This memo reports a search among 13 crystals that contain lithium for one with a band gap of 1.7 eV, to within 0.3 eV. Candidates are calculated one after another with PBE0@PBE using GPAW 26.7.0. Prior to the calculations, each structure was relaxed with PBEsol.

For guidance, the table gives the already known mean atomic mass of every candidate.

| candidate | mean atomic mass (u) |
|---|---|
| LiCl (rock salt) | 21.2 |
| Li4Br3Cl (Pm-3m) | 37.9 |
| LiSbTe2 (R-3m) | 96.0 |
| LiMgSb (half-Heusler) | 51.0 |
| NaLiS (half-Heusler) | 20.7 |
| LiMg14SbO16 (P4/mmm) | 22.7 |
| Li4BrCl3 (C2/m) | 26.8 |
| LiTaO3 (P4mm) | 47.2 |
| SrLiAs (P-6m2) | 56.5 |
| LiGaS2 (Pna2_1) | 35.2 |
| LiAlO2 (R-3m) | 16.5 |
| BaLiH3 (cubic perovskite) | 29.5 |
| NaLiS2 (P6_3/mmc) | 23.5 |

Guided by earlier results for crystals that contain lithium, where a higher mean atomic mass mostly came with a smaller band gap, the search picks candidates accordingly.

A first calculation for LiGaS2 returns 4.8 eV. Too high. Moving to a higher mean atomic mass, the next candidate is SrLiAs (56.5 u), which gives 1.9 eV. The crystal meets the requirement, so no further candidates are checked. Total: two runs.